Calculations with PBE+U in VASP search 10 crystals of space group R-3m for a formation energy of -1.778 eV/atom, within 0.080 eV/atom. One candidate is calculated at a time.

The mean atomic mass is already available for each candidate. It is shown in the table.

```
candidate	mean atomic mass (u)
Cr3Ag2SbO8	44.39
Rb2LiCr3F12	31.21
Ni5BiO8	45.03
K2MnNi3F12	29.84
Cs2LiV3F12	36.31
CaCr3CoO8	29.46
FeCu5F8	37.54
LaGdNi7	78.56
K2Fe3PdO6	37.35
Rb2ZrNi3F12	37.01
```

Earlier results for crystals of space group R-3m show that those with a higher mean atomic mass mostly have a higher formation energy. This trend guided the choice of candidates.

The search begins with Ni5BiO8, which gives -1.182 eV/atom. This is too high. A crystal with a lower mean atomic mass is next. This is Cs2LiV3F12, with a mean atomic mass of 36.31 u. It gives -3.250 eV/atom. A straight line through the two latest results points to a mean atomic mass near 42.52 u. Cr3Ag2SbO8 has a mean atomic mass of 44.39 u, the closest among those left. The result is -1.771 eV/atom. The crystal meets the condition. The search took three runs.